We are given 13 crystals that contain rhodium. We look for one whose volume per atom equals 14.94 Å³ to within 0.10 Å³. Each candidate is calculated separately with SevenNet-0 in SevenNet 0.13.0.

Each candidate's mean atomic mass is given below. These values are known before the search begins.

\begin{tabular}{lrr}
\hline
candidate & structure & mean atomic mass (u) \\
\hline
LaLuRh6B4 & P6/mmm & 81.22 \\
Ni2RhMo & P3m1 & 79.06 \\
Co2Rh & P-3m1 & 73.59 \\
CoNi2Rh & Heusler & 69.81 \\
HfRhSb & half-Heusler & 134.39 \\
Co3Rh3WMo & P-4m2 & 95.66 \\
NiCuRh & P3m1 & 75.05 \\
RhRu2 & C2/m & 101.68 \\
CaMgRh4O8 & F-43m & 43.14 \\
TaCo2Rh & P4/mmm & 100.43 \\
Al3NiPtRh & P3m1 & 72.94 \\
FeRh & CsCl type & 79.38 \\
CoRh2 & fluorite & 88.25 \\
\hline
\end{tabular}

Earlier results for crystals that contain rhodium show a trend. Those with a higher mean atomic mass mostly have a larger volume per atom. We use this to guide the choice.

The first candidate is LaLuRh6B4. Its volume per atom comes out as 13.54 Å³. This is too low. So we choose a crystal with a higher mean atomic mass: CoRh2, with 88.25 u. It gives 14.88 Å³. That is close enough to 14.94 Å³. This crystal is our answer.